The question is at which biaxial strain in the (100) plane the Fermi velocity of TaNi2 (I4/mmm) reaches 3.96 ×10⁵ m/s, within 0.01 ×10⁵ m/s, and PW91 calculations in FLEUR are used to find it. The geometries used here come from an earlier relaxation with PBE. The choice is restricted to 0, +0.75, +1.5 and +2.25 %, since those are the only settings at which runs can be made.

A first calculation at 0 % comes out at 4.08 ×10⁵ m/s.

The first run used the setting at the very end of the range, and its result was too high, so the search continued with the settings on the only side left, beginning with +1.5 %. It gave 3.96 ×10⁵ m/s.

That is within the tolerance of the target, so the search stops here.